### Mean nearest-neighbour distance of Al4AsP3 (Cm) as a function of strain along [010] under uniaxial stress

We want the strain along [010] under uniaxial stress that brings the mean nearest-neighbour distance of Al4AsP3 (Cm) to 2.388 Å. A deviation of up to 0.001 Å is accepted. The runs use GFN1-xTB, in tblite. The available settings are -3.6, -2.4, -1.2 and 0 %. No others can be run.

At 0 %, the starting point, the value is 2.391 Å.
The result so far is too high. Physics gives a guide here: stretching a crystal usually moves its atoms apart. Following it, we choose -1.2 % and obtain 2.388 Å.
The result falls within the tolerance. No further runs are needed.